This section records a search among 14 crystals of space group R3m for one with a volume per atom of 24.73 Å³, with a tolerance of 0.80 Å³. Candidates are calculated one after another with PET-OMat-S using UPET. Known values of mean atomic mass for the candidates are as follows.

```
candidate,mean atomic mass (u)
ZnCdO2,52.45
Mg2Zn2CdS5,45.21
Al3GaSb4,79.71
GeSnPb12,191.27
VCrCd2Pt2,119.65
GeSnSeS,75.59
Al4GaSb5,78.65
Ga2In2Sb3As,101.16
GeSn4Te4S,108.99
TaNb2VN4,59.22
Pt4Si3Ge,117.15
LuMnCoO4,50.41
Hg2PBr,128.01
Co3Ge2SeS,61.87
```

Earlier results for crystals of space group R3m show that those with a higher mean atomic mass mostly have a larger volume per atom. This trend, which holds for crystals of space group R3m, guides the choice of candidates. For Ga2In2Sb3As, the first candidate, the volume per atom comes out at 31.54 Å³. The value is too high. A crystal with a lower mean atomic mass is taken next, GeSnSeS (75.59 u), and gives 24.71 Å³. This is the crystal sought, as its value is close enough to 24.73 Å³.